Finding the biaxial strain in the (100) plane that gives Ta2O5 (Pmmn) a prescribed in-plane stress

At what biaxial strain in the (100) plane does the in-plane stress of Ta2O5 (Pmmn) come to -3.85 GPa? A result within 0.70 GPa is accepted, and each run is made with PBE in VASP. Only a limited set of settings is available for the calculations, namely -2, -1, +1 and +2 %.

First, the calculation is carried out at +2 %. The result is 5.81 GPa. It is known that more stretching needs more tensile stress. With the current value too high, the setting is therefore moved to +1 %, and 3.17 GPa is obtained.

Drawing a straight line through the two most recent results places the target at about -1.7 %. The calculation is carried out at -2 %, the setting closest to this, giving -9.06 GPa. If the last two points are joined by a straight line, the target is met at roughly -0.7 %. At -1 %, the nearest setting that can be used, the result is -3.87 GPa. The target of -3.85 GPa is thus met within the tolerance, and the search is complete after four runs.

In the table that follows, the runs are reproduced in the sequence in which they were carried out.

| strain (%) | in-plane stress (GPa) |
|---|---|
| 2 | 5.81 |
| 1 | 3.17 |
| -2 | -9.06 |
| -1 | -3.87 |